Using r2SCAN+rVV10 in the unnamed code, the thickness of a film with (001) faces is varied until the mean nearest-neighbour distance of YC2 (I4/mmm) lies within 0.001 Å of 1.654 Å. The available settings were limited to 6.1, 9.2, 12.3 and 15.4 Å.

Starting at 6.1 Å, the calculation gives 1.644 Å. With the first setting already at the limit of the range and its result too low, every remaining candidate lies on one side. Next in line is 9.2 Å, with a result of 1.654 Å. This meets the target of 1.654 Å: at 9.2 Å, the value is 1.654 Å, after two runs.